At which biaxial strain in the (0001) plane does the Fermi velocity of NiCu3 (R-3m) reach 5.361 ×10⁵ m/s, within 0.007 ×10⁵ m/s? I answer this with LDA calculations in FLEUR MaX-R8.1. All calculations start from structures relaxed with another method, PBE. Runs are available at -1, -0.5, 0, +0.5 and +1 % and at no other setting.

I begin with 0 %, which yields 5.314 ×10⁵ m/s. This is too low, and one run does not tell me which way to go. So I make a second run at +1 %, which gives 5.250 ×10⁵ m/s.

According to a linear estimate from the last two runs, about -0.73 % should hit the target. The nearest available choice is -0.5 %. It yields 5.347 ×10⁵ m/s. The last step went the right way but not far enough, so I go further, to -1 %. This gives 5.383 ×10⁵ m/s. I have to stop without a setting that fits. -1 % and -0.5 % sit next to each other and bracket 5.361 ×10⁵ m/s, but each result is outside the tolerance. Of the two, -0.5 % comes closest at 5.347 ×10⁵ m/s. On a straight line between them, the target would be met at about -0.69 %.

The following table gathers the runs described above, listed in the order I ran them.

```
strain (%)  mean Fermi velocity (×10⁵ m/s)
0                                    5.314
1                                    5.250
-0.5                                 5.347
-1                                   5.383
```